## Biaxial strain in the (100) plane as a control on the volume per atom of Ga2In2Sb3As (Pm)

Calculations with r2SCAN in VASP 6.6.1 are used to determine the biaxial strain in the (100) plane at which Ga2In2Sb3As (Pm) has a volume per atom of 29.435 Å³, to within 0.070 Å³. It should be kept in mind that the calculations were restricted to -3, -2, -1 and 0 %.

The search opens with a run at 0 %, which gives 30.366 Å³. The current value is too high, and the physics offers a clear guide here: stretching a crystal usually gives it more volume. Following this, the search turns to -2 %, where the value is 29.479 Å³. This meets the target of 29.435 Å³ within the tolerance, which concludes the search after two runs.